Screening sheets that contain oxygen by ionisation energy: a guide for beginners

The task is to pick out, from 8 sheets that contain oxygen, one that has an ionisation energy of 8.627 eV within 0.080 eV. We calculate the ionisation energy for a single candidate at a time with PBE, run in CP2K. It is important to know that the atomic positions and cell shapes came from an earlier relaxation with PBE+D3(BJ).

For each candidate we also know the band gap from previous calculations. These values are collected in the following table.

| candidate | form | band gap (eV) |
|---|---|---|
| TaVO5 | 2 layers | 1.8 |
| WMoO4 | single layer | 1.2 |
| WO2 | single layer | 1.4 |
| Ta2Mo2O11 | single layer | 2.7 |
| CdMoTeO6 | single layer | 3.3 |
| PtO2 | single layer | 1.7 |
| NbIBrO | 2 layers | 0.8 |
| Nb2O5 | 2 layers | 2.7 |

We can let earlier results guide the search. Among sheets that contain oxygen, those with a larger band gap have mostly also shown a higher ionisation energy.

1. The first candidate is PtO2, and the calculation gives an ionisation energy of 6.950 eV.
2. That falls short of the target, so we move to a larger band gap and calculate Ta2Mo2O11 (2.7 eV). The result is 8.614 eV.

So this is the crystal we were looking for, with a result close enough to 8.627 eV. The search took two runs.